Locating the pressure at which Mg2SnO4 (spinel) reached the desired volume per atom

For Mg2SnO4 (spinel), the aim was to find the pressure at which the volume per atom came to 11.58 Å³, to within 0.03 Å³. This was done by calculations with rigid-ion Morse, using LAMMPS. Calculations could be performed at 0, 2.5, 5 and 10 GPa, and at these settings alone.

A first run was made at 10 GPa. It gave 10.94 Å³. Because pressure lowers the volume per atom, and the value up to this point was too low, 5 GPa was taken as the next setting. It yielded 11.24 Å³. A straight line through the two most recent runs met the target at roughly −0.7 GPa. Since 0 GPa was the nearest available setting, it was taken next. It gave 11.60 Å³. It fell within the tolerance, so the search stopped at this point.